**Finding a target longitudinal speed of sound among crystals of space group R3**

The aim is to find, among 13 crystals of space group R3, one with a longitudinal speed of sound of 6.60 km/s, to within 0.09 km/s. Candidates are calculated one after another with MACE-MPA-0, using MACE 0.3.16. We already have the mean atomic mass for all candidates, as listed here.

| candidate | mean atomic mass (u) |
|---|---|
| AlGa3S6 | 43 |
| InFeBi2O6 | 68 |
| Cr2AlSbSe6 | 73 |
| AlRuBi2O6 | 64 |
| ScRuBi2O6 | 66 |
| Si5Ge2PbC4 | 45 |
| GaCuSiSnO6 | 38 |
| Os4GeSn3 | 149 |
| LaAlGa2O6 | 40 |
| LuYScAlO6 | 43 |
| Zn3TeO6 | 42 |
| InSnPS6 | 51 |
| LiCuIr2O6 | 55 |

Among crystals of space group R3, a higher mean atomic mass has mostly gone with a lower longitudinal speed of sound in earlier results. The search uses this to pick candidates.

The first candidate is Cr2AlSbSe6, with a longitudinal speed of sound of 3.89 km/s.

The value falls short, so the next choice is GaCuSiSnO6, with a lower mean atomic mass of 38 u. It comes out at 6.60 km/s.

So this crystal meets the target 6.60 km/s, and no further candidates need to be checked.